**Screening films that contain silicon by work function**

We want a crystal with a work function of 4.713 eV, to within 0.050 eV, from a list of 13 films that contain silicon. The calculations, with PBEsol in VASP 6.6.1, go one candidate at a time.

Here is the mean nearest-neighbour distance for each candidate, as found in earlier calculations.

| candidate | crystal structure | film | mean nearest-neighbour distance (Å) |
|---|---|---|---|
| TiSi2(001) | Fddd | 6.4 Å | 2.530 |
| YRh2Si2(100) | I4/mmm | 4.0 Å | 2.430 |
| SiC(100) | Pmma | 6.0 Å | 1.739 |
| Si3PbC4(11-20) | P3m1 | 4.8 Å | 1.848 |
| SiGePbC(11-20) | P3m1 | 5.7 Å | 2.070 |
| HfMoSi(100) | Pnma | 10.4 Å | 2.549 |
| CaPd2Si2(100) | I4/mmm | 6.2 Å | 2.515 |
| TiWSi2Ge2(100) | C2 | 8.3 Å | 2.528 |
| Ti4Co5Si6(110) | – | 9 Å, Ti at the surface | 2.288 |
| Co3Pt2Si4(110) | – | 11 Å, Pt at the surface | 2.274 |
| Pt2Si(101) | I4/mmm | 6.6 Å | 2.395 |
| PdPtSi(010) | Amm2 | 14.9 Å | 2.409 |
| CoNiSiGe(010) | P2_1/m | 6.5 Å | 2.241 |

In earlier results for films that contain silicon, the mean nearest-neighbour distance and the work function have mostly moved in opposite directions, so that a larger mean nearest-neighbour distance meant a smaller work function. The search follows this trend.

1. For Ti4Co5Si6(110), tried first, the work function is 4.523 eV.
2. To bring the value up toward the target, we take CoNiSiGe(010), with a smaller mean nearest-neighbour distance of 2.241 Å. Its result is 4.706 eV.

With 4.706 eV, CoNiSiGe(010) meets the target of 4.713 eV. The search took two runs.